I ran LAK in VASP to find the biaxial strain in its plane at which GaInSe2 (single layer) reaches a band gap of 1.711 eV. The tolerance was 0.020 eV. Any run would have to use one of 0, +0.75, +1.5 and +2.25 %.

I started at 0 %. That gives 1.851 eV.

My first run sat at the very end of the available settings. Its value came out too high. So the search can only move in one direction. I ran +0.75 % next. The result is 1.709 eV.

That is within the tolerance, so the search stops here.